### Searching among crystals of space group P3m1 for a crystal with a chosen density of states near the Fermi level

The aim is to find which of 12 crystals of space group P3m1 has a density of states near the Fermi level of 0.438 states/eV per atom, within 0.020 states/eV per atom, calculating one candidate at a time with PBEsol in Quantum ESPRESSO.

Each candidate's volume per atom, taken from earlier calculations, appears in the following table.

```
candidate    volume per atom (Å³)
TaWMoP3                     14.58
GaIn2SbAs2                  28.48
Ti3TaAl2N2                  13.07
Nb2CoCuSn2                  16.44
ZrHf2VN4                    10.75
Mn2Fe3Co                     9.97
In2CO                       16.26
Al4Ni3Cu2Ir                 13.51
HfTiCN                      11.16
Al3CoNiRh                   12.14
CrRu2WN4                     9.62
GaCuSeS                     20.16
```

Guiding the choice is a rule from earlier results for crystals of space group P3m1: as volume per atom rises, density of states near the Fermi level mostly falls.

The first candidate is HfTiCN, with a density of states near the Fermi level of 0.565 states/eV per atom. Since the result is above the target, Ti3TaAl2N2 is chosen next for its larger volume per atom of 13.07 Å³. Its result is 0.440 states/eV per atom. That matches 0.438 states/eV per atom closely enough, so the search stops after two runs.